Question: at which share of Ga replaced by Al does the maximum zone-centre vibration frequency of BaSrGa8 (C2/m) reach 236 cm⁻¹, within 2 cm⁻¹? Calculations with MACE-MPA-0 in MACE 0.3.16 answer it. Runs are available only at 12.5, 50, 87.5 and 100 %.

Run 1 at 12.5 % gives 231 cm⁻¹. Since the first value was too low and came from an end setting, the search can only move one way. It moves to 87.5 %, which gives 321 cm⁻¹. The target lies between the results at 12.5 % and 87.5 %. So the next run is at 50 %, between them. It gives 237 cm⁻¹. This meets the target of 236 cm⁻¹. No further runs. Interpolating between the runs gives about 43.8 % for exactly 236 cm⁻¹.

For reference, the table repeats all runs in the order they were carried out.

```
share replaced (%)  max. vibration at Γ (cm⁻¹)
12.5                                       231
87.5                                       321
50                                         237
```